Here we have 9 crystals that contain germanium, and we want the one whose band gap is 2.0 eV, give or take 0.1 eV. The band gap of each candidate gets calculated with PBEsol in GPAW with local orbitals, one after the other. For the structures, we used ones already relaxed with r2SCAN, a separate method from the one used here.

Already known for each candidate is its mean atomic mass, shown below.

```
candidate	structure	mean atomic mass (u)
MgGeP2	I-42d	39.72
GeO2	Pbca	34.88
GeSn3Se4	P4/mmm	93.08
CdGeP2	I-42d	61.75
TiGeSn2Se4S4	C2	66.84
Cd2Ge2Te2SeS	Pmm2	92.04
SiGe	C2/c	50.36
Ge5Sn7	Cm	99.51
Ti2Si3Ge	C222	42.10
```

Earlier results for crystals that contain germanium show that those with a higher mean atomic mass mostly have a smaller band gap, so we use that to choose.

The search opens with Ge5Sn7, with a band gap of 0.0 eV.

This undershoots. The search turns to GeO2, whose mean atomic mass is lower at 34.88 u. The result is 2.0 eV.

So the search is over, since this crystal is the one being looked for.